At which strain along [001] under uniaxial stress does Th2CeO6 (Immm) have a mean nearest-neighbour distance of 2.3847 Å, within 0.0010 Å? The calculations below, done with r2SCAN in the unnamed code, answer this. The available settings for runs are -1.6, -0.8, 0, +0.8 and +1.6 %, and no others.

The first setting is -0.8 %. The result is 2.3788 Å. The value so far is too low. Since stretching a crystal usually moves its atoms apart, the next run was +0.8 %, which gave 2.3898 Å. The linear estimate from the last two runs is about +0.06 %. The closest setting available is 0 %, giving 2.3851 Å. The result is within the tolerance. The search is finished after three runs.